Search over thickness of a film with (110) faces for a target density of states near the Fermi level of TaWMo (I4mm)

The target was a density of states near the Fermi level of 0.76 states/eV per atom, within 0.02 states/eV per atom, for TaWMo (I4mm), to be reached by choosing the thickness of a film with (110) faces. The calculations were done with PBEsol in GPAW. The settings open to the runs were limited to 4.5, 6.7, 9 and 11.2 Å.

At 11.2 Å, the first result was 0.71 states/eV per atom. Starting from an extreme setting gave a value that was too low. With every remaining setting on one side, 6.7 Å was tried next, and the result was 1.00 states/eV per atom.

With the target between the values at 6.7 Å and 11.2 Å, the next setting was 9 Å, which gave 0.76 states/eV per atom. Since this lay within the tolerance, the search was complete.